Tuning the minimum direct gap of Hf2TiO6 (Immm) by pressure

The pressure required for Hf2TiO6 (Immm) to have a minimum direct gap of 4.36 eV, within a tolerance of 0.01 eV, is found through a series of r2SCAN0 calculations in the unnamed plane-wave code. The calculations start from structures that had already been relaxed with PBEsol. Runs can be carried out at 0, 2, 4 and 8 GPa, and at no other setting.

The search begins at 2 GPa, where the result is 4.33 eV. The result lies below the target. Since one run alone does not indicate the direction, a second run follows at 8 GPa, giving 4.41 eV. By a linear estimate through the last two points, the target lies at about 4.3 GPa. The next run therefore uses 4 GPa and gives 4.36 eV. The target of 4.36 eV is thereby met within the tolerance, and the search ends after three runs.